A crystal with the target maximum zone-centre phonon frequency without LO shift among crystals that contain germanium

This section describes how I searched 14 crystals that contain germanium for a maximum zone-centre phonon frequency without LO shift of 683 cm⁻¹ (within 30 cm⁻¹), computing the maximum zone-centre phonon frequency without LO shift for each candidate in turn with MACE-MPA-0 in MACE. The table below gives the known mean atomic mass for every candidate.

| candidate | structure | mean atomic mass (u) |
|---|---|---|
| LiCo2Ge | Heusler | 49.36 |
| LiMgGa2Ge2 | P3m1 | 52.66 |
| CaHgGeSe3 | P-6 | 91.70 |
| TaPt4Ge | P-6m2 | 172.32 |
| MgGeO3 | Cm | 28.99 |
| HfTaSiGe | Pm | 115.04 |
| HfTiSi3Ge | C2 | 63.87 |
| GeC2O6 | C222 | 21.41 |
| Ge3SnSe2S2 | Imm2 | 69.83 |
| Ge5Sn | P-62m | 80.31 |
| La2PtGeO6 | R-3 | 64.15 |
| NiPtSiGe | P2_1/m | 88.62 |
| SiGe5P8 | Pm | 45.64 |
| Zr3SiGe2O12 | P2 | 35.50 |

In earlier results for crystals that contain germanium, the ones whose mean atomic mass is higher mostly have a maximum zone-centre phonon frequency without LO shift that is lower. This trend, which I apply only within crystals that contain germanium, guided the choice.

The first candidate is HfTiSi3Ge, whose maximum zone-centre phonon frequency without LO shift comes out as 320 cm⁻¹.

The value is below the target. Moving to a lower mean atomic mass, I calculated GeC2O6, whose mean atomic mass is 21.41 u, and found 1123 cm⁻¹.

A linear estimate from the last two points gives a mean atomic mass of about 44.68 u, so I chose SiGe5P8, whose mean atomic mass of 45.64 u is the nearest among the remaining candidates. This gives 452 cm⁻¹.

A straight line through the last two results puts the target at a mean atomic mass of about 37.30 u. Of the remaining candidates, Zr3SiGe2O12 comes nearest (35.50 u), and it gives 942 cm⁻¹.

Based on the results so far and the rule that guided the search, the crystal I was looking for should have a mean atomic mass between 35.50 u and 45.64 u. None of the candidates I had not yet tried falls in that range, so I ended the search after four runs. The closest result was that of SiGe5P8, with 452 cm⁻¹.